The aim is to find, among 15 crystals of space group P-3m1 that contain ruthenium, a crystal whose longitudinal speed of sound is 6.01 km/s to within 0.05 km/s. Candidates were calculated one after another using PET-OMAD-S in UPET 0.3.1.

The table below lists the mean atomic mass of each candidate, which is already known.

| candidate | mean atomic mass (u) |
|---|---|
| TiAl2Ru3 | 68 |
| Sc3RhRu2 | 73 |
| Ti3Ta3Cu2Ru4 | 101 |
| Zr2RuN3 | 54 |
| Ti3RuOs2 | 104 |
| Al3Rh2Ru | 65 |
| Al2CuRu3 | 70 |
| Ti3Ru2Os | 89 |
| Al3RhRu2 | 64 |
| IrRu | 147 |
| AlRu3Si2 | 64 |
| Ga3NiRu2 | 78 |
| Al2Ru3Si | 64 |
| RhRu | 102 |
| Sc3Rh2Ru | 74 |

Among crystals of space group P-3m1 that contain ruthenium, a higher mean atomic mass has in earlier results mostly gone together with a lower longitudinal speed of sound, and the search makes use of this.

The value obtained for Al3Rh2Ru, the starting candidate, is 6.48 km/s.

As the result exceeds the target, the search moves to a higher mean atomic mass. The next candidate, Ga3NiRu2 (78 u), yields 5.51 km/s.

Linear estimate from the last two points: target at a mean atomic mass of about 71 u. Closest remaining candidate: Al2CuRu3, at 70 u. Result: 6.04 km/s.

The result falls within the tolerance, so this crystal is the one that was looked for, and the search ends after three runs.